# Adjusting the pressure to reach a target lattice parameter a in AlN (wurtzite)

At which pressure does the lattice parameter a of AlN (wurtzite) reach 3.1131 Å? We allow a tolerance of 0.0010 Å and find the answer with PBE calculations in Quantum ESPRESSO. The settings available to us are limited to 0, 1.5, 3, 4.5 and 6 GPa, so the search has to stay within these values.

We begin at 4.5 GPa. This first run gives 3.1103 Å. At this point the result is too low. Here a basic fact helps us: pressure usually shortens the lattice parameters. Following it, we choose 3 GPa for the next run and obtain 3.1173 Å. The search ends without a matching setting. The target of 3.1131 Å lies between the results for 3 GPa and 4.5 GPa, which are neighbouring settings, but neither result is within the tolerance. The closer of the two is 4.5 GPa, with 3.1103 Å. A straight line between the two results would reach the target at about 3.9 GPa.